We search among 9 crystals that contain iron for one with a Fermi velocity of 2.838 ×10⁵ m/s within 0.100 ×10⁵ m/s, computing one candidate after the other with SCAN+rVV10 in VASP 6.6.1. The mean atomic mass is known beforehand for every candidate, as the table shows.

| candidate | structure | mean atomic mass (u) |
|---|---|---|
| FeO | rock salt | 35.9 |
| FeNi | P4/mmm | 57.3 |
| FePt | P4/mmm | 125.5 |
| FeCo2Ni | P2/m | 58.1 |
| FeSe | rock salt | 67.4 |
| FeNiPt2 | P2/m | 126.2 |
| AlFe3 | Fm-3m | 48.6 |
| FeNiPd2 | P2/m | 81.8 |
| FeS | rock salt | 44.0 |

To choose candidates, we use a trend from earlier results: among crystals that contain iron, a higher mean atomic mass mostly comes with a higher Fermi velocity.

First we compute FeS and find a Fermi velocity of 2.247 ×10⁵ m/s. Since the value is too low, we choose FeNi, with a higher mean atomic mass of 57.3 u, and obtain 5.513 ×10⁵ m/s. Fitting a straight line to the last two results places the target at a mean atomic mass of about 46.4 u. AlFe3, at 48.6 u, is the closest of those left, and its result is 2.875 ×10⁵ m/s. That matches the target 2.838 ×10⁵ m/s within the tolerance, and the search stops at this crystal after three runs.